Among 11 crystals of space group P-6m2, I look for one with a density of 7.08 g/cm³, within 0.30 g/cm³, calculating one candidate at a time with PBE in SIESTA.

For each candidate, the mean atomic mass is already known. The table gives it.

```
candidate  mean atomic mass (u)
AlNi4Si                   48.31
Ni2CuRu                   70.50
Al7Co                     30.98
CdCu2Sn                   89.55
AlGaPN                    35.42
Ni2CuSn                   74.91
TiTa2N3                   75.30
V6BiSb                    79.55
ZrHfNi6                   77.73
Ag6TeC                    98.35
Ti4AlSnC2                 45.15
```

Earlier results for crystals of space group P-6m2 show that those with a higher mean atomic mass mostly have a higher density, and I use that to guide the choice. The first candidate is Ag6TeC, with a density of 8.19 g/cm³. Since the result lies above the target, I pick CdCu2Sn, whose mean atomic mass is lower at 89.55 u. It gives 7.68 g/cm³. A straight line through the last two results puts the target at a mean atomic mass of about 79.20 u. Of the crystals left, V6BiSb comes nearest (79.55 u), and it gives 8.10 g/cm³. The value for V6BiSb moves away from the target, which shows that the mean atomic mass is not the whole story. Since the result lies above the target, I pick Ni2CuRu, whose mean atomic mass is lower at 70.50 u. It gives 9.74 g/cm³. Ni2CuRu goes the wrong way, contrary to the rule of thumb. The mean atomic mass alone does not decide the result. Since the result lies above the target, I pick AlNi4Si, whose mean atomic mass is lower at 48.31 u. It gives 7.04 g/cm³. It falls within the tolerance, so this crystal is the one, found after five runs.